# Controlling the volume per atom of Cu3Sn (Pmmn) with the pressure

Our aim is a volume per atom of 13.633 Å³ for Cu3Sn (Pmmn), within 0.050 Å³, by choosing the pressure. We find the right setting through PBE calculations done with VASP 6.6.1. The settings open to us are limited to 0, 3, 6 and 9 GPa, so only these can be considered.

At 0 GPa, the first calculation yields 14.634 Å³. We know that pressure lowers the volume per atom. With the current value too high, this points to 3 GPa as the next setting, and the run there gives 14.255 Å³. If we draw a straight line through the last two results, it meets the target near 7.9 GPa. We therefore run at 9 GPa, the closest available setting, and obtain 13.639 Å³. Since this falls within the tolerance, the search ends after three runs.